Target: electronic permittivity of Al3GaS6 (R3) equal to 8.081, tolerance 0.007. Variable: biaxial strain in the (0001) plane. Method: PBE. Program: VASP. Runs are available only at the following settings: -0.8, 0, +0.8 and +1.6 %.

Run 1, at 0 %: 8.031.

Result too low. To establish the direction, the next run is at +0.8 %: 8.079. This value lies within the tolerance around the target of 8.081, so the search stops here.